Calculations with HSE06@PBE in GPAW 26.7.0, one candidate at a time, are used to find which of 12 crystals that contain carbon has a band gap of 2.03 eV, within 0.20 eV. The atomic positions and cell shapes come from an earlier relaxation with PBE. The table below lists the candidates with their mean atomic mass, which is already known.

| candidate | mean atomic mass (u) |
|---|---|
| Si5SnC6 (P31m) | 27.6 |
| Y2C2N4O (C2/c) | 30.4 |
| SiC (zinc blende) | 20.0 |
| GeSe4C (Cc) | 66.8 |
| KCaCO3F (P-6m2) | 22.6 |
| LiC (Immm) | 9.5 |
| NaLiC2 (Imm2) | 13.5 |
| Na4ZrCO6 (C2) | 24.3 |
| MgSnC2N4 (C2/m) | 27.9 |
| Si2CO6 (C222) | 18.2 |
| CO2 (Fd-3m) | 14.7 |
| Si2GePb3C6 (P31m) | 68.5 |

For crystals that contain carbon, earlier results suggest that the band gap tends to be smaller when the mean atomic mass is higher. We let this guide the search.

1. For the first candidate, KCaCO3F, we obtain a band gap of 6.10 eV.
2. This is too high, so we turn to a crystal with a higher mean atomic mass: GeSe4C, with 66.8 u. It gives 2.00 eV.

The result fits the target of 2.03 eV, so this is the crystal we wanted. In all, the search took two runs.